The question addressed here is what share of Te replaced by S gives ZnTe (zinc blende) a density of 4.153 g/cm³, allowing a deviation of 0.080 g/cm³. It is answered by calculations with PBEsol in VASP. Only the following settings can be computed: 0, 25, 50, 75 and 100 %.

At 25 %, the initial calculation yields 5.487 g/cm³. This is above the target. Since a single run does not show which direction to take, a second run is made at 50 %, giving 5.162 g/cm³. The last step went in the right direction but not far enough, so the next run is at 75 %, which gives 4.737 g/cm³. Continuing beyond the last setting to 100 % gives 4.207 g/cm³, as the previous step had not gone far enough. This result is close enough to the target, within the stated tolerance, and the search ends at this point.